The task is to identify which of 12 crystals that contain ruthenium has a linear thermal expansion coefficient at 300 K within 0.20 ×10⁻⁶/K of 7.93 ×10⁻⁶/K, calculating the linear thermal expansion coefficient at 300 K with PET-OMAD-S in UPET for one candidate at a time.

Earlier calculations already provide the shear modulus for each candidate. These values are:

| candidate | structure | shear modulus (GPa) |
|---|---|---|
| LuRu | CsCl type | 52.9 |
| TiAlRu2 | Heusler | 96.4 |
| RuSi | CsCl type | 113.6 |
| TiRu6Mo | P4/mmm | 119.5 |
| PdRu3 | Cu3Au type | 168.4 |
| Ti2CuRu | P4/mmm | 65.3 |
| TiAlIrRu | F-43m | 124.9 |
| NiRu2Mo | P-6m2 | 106.5 |
| TaRu3 | Cu3Au type | 124.0 |
| ScTiRu2 | P4/mmm | 72.2 |
| AlRu | CsCl type | 98.9 |
| Ti2AlRu | P4/mmm | 50.3 |

Earlier results for crystals that contain ruthenium show that those with a higher shear modulus mostly have a smaller linear thermal expansion coefficient at 300 K. This guides the choice of candidates.

For TaRu3, the first candidate, the linear thermal expansion coefficient at 300 K comes out at 7.26 ×10⁻⁶/K.

Below target, so the search moves to NiRu2Mo, with a lower shear modulus (106.5 GPa), and obtains 7.93 ×10⁻⁶/K.

The search therefore ends: this is the crystal sought.